## Selecting among crystals of space group Pm that contain sulfur by minimum optical phonon frequency

Which of 11 crystals of space group Pm that contain sulfur has a minimum optical phonon frequency of 124.14 cm⁻¹, within 3.00 cm⁻¹? To answer this, the minimum optical phonon frequency is calculated for one candidate at a time with PET-OMat-S in UPET 0.3.1. Previous calculations give the bulk modulus for each of the candidates. These values are set out in the table that follows.

```
candidate     bulk modulus (GPa)
Al4SeS3                    31.09
ZrCu2PbS4                  59.89
Cu3AgAs4S4                 61.47
Fe3CoSe2S2                119.67
Cd3HgSe2S2                 47.63
MgHg3S4                    50.75
GaAuTeS                    15.82
Mg2BeCd2HgS6               56.72
Zn3CdTe3S                  44.19
ZnSn5Se5S                  18.53
MnCoTe2S2                 114.80
```

Earlier results for crystals of space group Pm that contain sulfur show that those with a higher bulk modulus mostly have a higher minimum optical phonon frequency. This trend, which holds for crystals of space group Pm that contain sulfur, guides the choice of candidates. The first calculation, for MnCoTe2S2, yields 108.26 cm⁻¹. The result is below the target, which points to a crystal with a higher bulk modulus. Fe3CoSe2S2, whose bulk modulus is 119.67 GPa, gives 122.47 cm⁻¹. The search therefore ends here, after two runs, with this crystal as the answer.